## Tuning the strain normal to the plane of MnFe2Ni7Pd2 (Pmm2) by biaxial strain in the (001) plane

Using MACE-MPA-0 in MACE 0.3.16, I searched for the biaxial strain in the (001) plane at which MnFe2Ni7Pd2 (Pmm2) has a strain normal to the plane of -2.7 %, within 0.4 %. The answer has to come from runs at -3, -1.5, +1.5 and +3 %, as I cannot run at any other setting.

A first calculation at +3 % gives -3.5 %. So far the value is too low. Since a crystal that is stretched in a plane usually gets thinner across it, I moved to +1.5 %, which gives -1.7 %. The search ends here without a match. +1.5 % and +3 % are neighbours among the available settings, and -2.7 % lies between their results. Neither result is within the tolerance. Of the two, +3 % comes closest with -3.5 %. A linear interpolation places the target at about +2.3 %.